Finding the biaxial strain in the (110) plane that gives ZnTe (zinc blende) a chosen density

Here we search for the biaxial strain in the (110) plane that gives ZnTe (zinc blende) a density of 5.57 g/cm³, to within 0.01 g/cm³. The calculations are done with PBE, using VASP. To answer this, we work with a short list of settings: -3, -2, -1 and 0 %. No other settings can be used for the runs.

The search starts at 0 %, where the result is 5.43 g/cm³.

The value so far is too low. We know that stretching a crystal usually lowers its density, so the next setting should lie on the side this points to. We try -2 %, which gives 5.57 g/cm³.

Because this is within the tolerance, the search is finished after two runs.